## Locating a wanted effective electron mass among crystals of three elements

I ask which of 15 crystals of three elements has an effective electron mass of 0.570 mₑ, within 0.050 mₑ, and calculate the effective electron mass for one candidate at a time with PBEsol in VASP 6.6.1.

Earlier calculations give the following values of minimum direct gap for the candidates.

```
candidate         minimum direct gap (eV)
LuBiO4 (I4_1/a)                      0.63
K4HgAs2 (R-3m)                       0.82
SiCO4 (P6_3mc)                       5.85
Zr2HfO6 (Immm)                       3.58
Mg2SiO4 (P-3m1)                      4.68
Li4HN (I4_1/a)                       2.30
TiZnCl6 (R-3)                        1.95
Mg6Te5Se (P-3m1)                     1.07
ZrGe3O8 (C222)                       2.59
SnSiO4 (P-6m2)                       2.78
Li4ZrO4 (Cmcm)                       4.63
Sn2SeS3 (Ima2)                       0.70
MgAl2Se4 (I-42m)                     2.08
Ti3GeO8 (C2)                         3.56
Na4SeS (P4/mmm)                      2.16
```

Earlier results for crystals of three elements show that those with a larger minimum direct gap mostly have a larger effective electron mass, and I use this to guide the choice.

For Ti3GeO8, the first candidate, the result is 1.469 mₑ. Too high. I therefore pick LuBiO4, whose minimum direct gap is smaller at 0.63 eV, and obtain 0.239 mₑ. On a straight line through the last two results the target lies at a minimum direct gap of about 1.42 eV, so I go to Mg6Te5Se, which comes nearest among the rest at 1.07 eV. It yields 0.220 mₑ. This goes against the rule: Mg6Te5Se lies further from the target than before. So minimum direct gap alone does not settle the matter, and I continue. To bring the value up I take Li4HN, whose minimum direct gap of 2.30 eV is larger. It yields 0.467 mₑ. A straight line through the last two results puts the target at a minimum direct gap of about 2.81 eV. Of the candidates left, SnSiO4 comes nearest with 2.78 eV, and it gives 0.544 mₑ. This crystal fits 0.570 mₑ, and it ends the search after five runs.